Which of 14 crystals that contain magnesium has a mean nearest-neighbour distance of 1.68 Å, to within 0.04 Å? We calculate the mean nearest-neighbour distance for one candidate at a time, using r2SCAN+D3(BJ) in the unnamed code.

The mean atomic mass is already known for all the candidates. It is listed below.

```
candidate             structure  mean atomic mass (u)
Mg4Hg2Te3Se3               P3m1                  93.2
MgZnCdO3                     Cm                  41.7
MgAl2H8                   P-3m1                   7.8
Li4MgZnSiGeO8                Pm                  21.6
Mg2Bi3SbO12                Cmm2                  55.0
MgH6C2                   P2_1/c                   6.0
Mg2SeS                    P-4m2                  39.9
KMgF3          cubic perovskite                  24.1
MgBi2O6                P4_2/mnm                  59.8
MgMn2O8                   P-3m1                  23.8
MgZn2Te3                   Imm2                  89.6
MgHfSi2O7                    C2                  33.7
LiMgBi             half-Heusler                  80.1
Mg3Te2Se                   P3m1                  67.8
```

Among crystals that contain magnesium, a higher mean atomic mass has mostly gone with a larger mean nearest-neighbour distance in earlier results, and this helps us decide what to try next.

Our first calculation is for MgH6C2, and it gives 1.22 Å. That falls short of the target, so we choose a candidate with a higher mean atomic mass, namely MgHfSi2O7 at 33.7 u. The calculation gives 1.70 Å. That is close enough to the target of 1.68 Å, so the search ends with this crystal.